Which of 11 crystals that contain gallium has a density of 5.929 g/cm³, within 0.100 g/cm³? The density was calculated for one candidate at a time with vdW-DF-cx in SIESTA 5.4.2.

For every candidate, the mean atomic mass is known beforehand and given below.

| candidate | mean atomic mass (u) |
|---|---|
| ZnGa4CdO8 (F-43m) | 41.76 |
| GaTlSb2 (P-4m2) | 129.41 |
| Ga3Fe (P4_2/mnm) | 66.25 |
| GaSe (R3m) | 74.35 |
| AlGaO3 (Cm) | 28.94 |
| GaAlP2 (R3m) | 39.66 |
| AlGaInSb3 (Imm2) | 96.13 |
| GaS (zinc blende) | 50.89 |
| GaAlN2 (P3m1) | 31.18 |
| Ga2In3Sb4As (R3m) | 104.59 |
| Li3Al2GaO6 (C2/m) | 20.04 |

For crystals that contain gallium, earlier results indicate that the density is mostly higher where the mean atomic mass is higher. The choice of candidates follows this tendency. A first calculation on GaAlP2 yields 3.113 g/cm³. The value lies below the target. GaTlSb2, whose mean atomic mass is higher at 129.41 u, is therefore calculated next and gives 6.393 g/cm³. Linear estimate from the last two results: a mean atomic mass of about 116.71 u. The closest remaining candidate is Ga2In3Sb4As, at 104.59 u. It gives 5.423 g/cm³. The search ends here without a match. Going by the results so far and the rule that guided the search, the wanted crystal should have a mean atomic mass between 104.59 u and 129.41 u, but none of the untried candidates falls in that range. The closest result was that of GaTlSb2, at 6.393 g/cm³.